The task is to find, among 9 crystals of the Cu3Au type that contain palladium, a crystal with an elastic constant C12 of 115.69 GPa. The tolerance is 1.00 GPa. The calculations use SevenNet-l3i5 in SevenNet, one candidate at a time. The following table lists the formation energy of the candidates. Each value is taken from earlier calculations.

| candidate | formation energy (eV/atom) |
|---|---|
| Ni3Pd | 0.023 |
| TiPd3 | −0.642 |
| ScPd3 | −0.861 |
| Mn3Pd | 0.139 |
| Fe3Pd | −0.018 |
| Pd3Pt | −0.027 |
| VPd3 | −0.229 |
| CoPd3 | 0.041 |
| Cu3Pd | −0.111 |

Earlier results for crystals of the Cu3Au type that contain palladium help here. In them, formation energy and elastic constant C12 mostly increase together. The choice of candidate follows from this.

The search begins with Mn3Pd, which gives 272.95 GPa. This result is too high. A crystal with a lower formation energy is tried next. That is ScPd3, with a formation energy of −0.861 eV/atom. It gives 115.24 GPa. This is within the tolerance of the target. This crystal is the one we were looking for.